### Setting the biaxial strain in the (0001) plane so that CaAlSiH (P3m1) has the required mean nearest-neighbour distance

Find the biaxial strain in the (0001) plane that brings the mean nearest-neighbour distance of CaAlSiH (P3m1) to 2.041 Å within 0.002 Å. Calculations use revPBE+D3(BJ) in CP2K. The available settings are -3, -2, -1 and 0 %. Runs cannot be performed anywhere else.

At −3 % the result is 2.019 Å.

So far the result is too low, and stretching a crystal usually moves its atoms apart. This points to −1 %, where we obtain 2.041 Å. That lies within the tolerance, and the search is complete after two runs.